Sought: the pressure that gives Sc2ZnSiO6 (I4/m) a lattice parameter c of 7.196 Å, within 0.001 Å. All runs were made with PET-MAD-S 1.6 in UPET. No settings other than 0, 2, 4 and 8 GPa were considered in the calculations.

The value obtained in the first run, at 0 GPa, is 7.202 Å. The next run used 2 GPa, which gave 7.197 Å. This setting was chosen on the side indicated by physics, since pressure usually shortens the lattice parameters and the preceding value was too high. This value lies within the tolerance, so the search was concluded after two runs.